### Value of the pressure for a chosen change in volume per atom in TaAl2Ni (I4/mmm)

Which pressure gives TaAl2Ni (I4/mmm) a change in volume per atom of -0.9 %, within 0.1 %? Runs with PBEsol in VASP 6.6.1 settle the question. Calculations are available only at the following settings: 1.5, 3, 4.5 and 6 GPa.

A first run is made at 3 GPa. It gives -1.8 %. The result lies below the target, and one run cannot show which way to move. The run at 1.5 GPa gives -0.9 %. This is within the tolerance, which ends the search after two runs.